At which biaxial strain in the (0001) plane does the mean nearest-neighbour distance of Hf3Ge3N8 (P-6) reach 1.912 Å, within 0.002 Å? I ran PET-OMat-S calculations in UPET 0.3.1 to find out. The settings we could run are -2, -1, 0, +1 and +2 %. Nothing in between was computed.

Starting point 0 %, result 1.919 Å. The value so far is too high. Since stretching a crystal usually moves its atoms apart, the next run goes to -1 %, which gives 1.912 Å. This one is inside the tolerance, and the search ends with two runs.